### Finding the strain along [0001] under uniaxial stress at which ZnTe (wurtzite) has the volume per atom we want

Take ZnTe (wurtzite). We change its strain along [0001] under uniaxial stress until the volume per atom is 27.32 Å³, within 0.02 Å³. The calculations are PET-OMAD-S+D3(BJ), done in UPET 0.3.1. There are runs at 0, +0.8, +1.6 and +2.4 %. Those are the only settings we can use.

We start at 0 %. The result is 26.97 Å³.
The value came out too low. What we know is that stretching a crystal usually gives it more volume. So +1.6 % is the sensible next step. It gives 27.20 Å³.
From a straight line through the last two runs, the target sits at roughly +2.43 %. Running at +2.4 %, the closest option, gives 27.31 Å³.
That result falls inside the tolerance. The search ends here, with three runs in total.